Calculations with PET-MAD-S 1.6 in UPET 0.3.1 were used to find the pressure at which the mean nearest-neighbour distance of MgBi2O5 (Cmcm) came to 2.072 Å, to within 0.003 Å. Runs were available for 0, 3, 6 and 9 GPa, and only for these.

At 0 GPa, the starting point, the result was 2.127 Å.

The value so far was too high. Because pressure usually brings the atoms closer together, the next run used 3 GPa, which gave 2.107 Å.

Taking a straight line through the previous two runs, the target lay at about 8.3 GPa. 9 GPa was the nearest setting available and gave 2.073 Å.

The result lay within the tolerance of the target, so no further runs were made.